Adjusting the thickness of a film with (100) faces to reach a wanted mean nearest-neighbour distance in MgGeN2 (Pna2_1)

Problem: at which thickness of a film with (100) faces does the mean nearest-neighbour distance of MgGeN2 (Pna2_1) reach 1.850 Å, within 0.003 Å? We answer this with calculations using PBEsol in the unnamed code. Only the settings 5.5, 8.3, 11 and 13.8 Å are available for the calculations.

At 13.8 Å, the calculation gives 1.877 Å. The first setting lies at the end of the range. Its value is too high. So the search continues on the one side that is left, with 11 Å. This gives 1.867 Å. The last step went the right way, but not far enough. We continue to 8.3 Å. This gives 1.851 Å. This is within the tolerance. The search ends here.

The next table summarizes the runs described so far. They are listed in the order in which they were carried out.

```
thickness (Å)  mean nearest-neighbour distance (Å)
13.8                                         1.877
11                                           1.867
8.3                                          1.851
```